### Which of the crystals of three elements has the wanted formation energy

The goal is to find which of 11 crystals of three elements has a formation energy of -0.53 eV/atom, within 0.10 eV/atom. The formation energy is calculated with SevenNet-l3i5 in SevenNet, one candidate at a time. For each candidate, the mean nearest-neighbour distance is already known from earlier work. The table shows these values.

```
candidate         mean nearest-neighbour distance (Å)
Zr3GeO8 (Immm)                                   2.01
Al4NiCu (P4/mmm)                                 2.47
CoCu3Ag (Imm2)                                   2.51
SiGe3O8 (C2)                                     1.71
Y3GaC (Pm-3m)                                    2.64
Hf2GeO6 (P-3m1)                                  2.12
Mg4Zn3O7 (C2/m)                                  2.12
ScTaO4 (Pnc2)                                    1.96
CuRhP (P-62m)                                    2.29
ZrNbC (R3m)                                      2.23
LaTaO4 (Cmmm)                                    2.07
```

We use a trend to guide the search. For crystals of three elements, earlier results link a larger mean nearest-neighbour distance to a higher formation energy in most cases.

First, Al4NiCu is calculated. The result is -0.26 eV/atom. Since the value is too high, the search moves to a smaller mean nearest-neighbour distance. The next candidate is CuRhP, with 2.29 Å. It gives -0.29 eV/atom. The last result is above the target. So I looked for a smaller mean nearest-neighbour distance. ZrNbC has a mean nearest-neighbour distance of 2.23 Å and gives -0.56 eV/atom. This crystal meets the target. No further candidates need to be checked.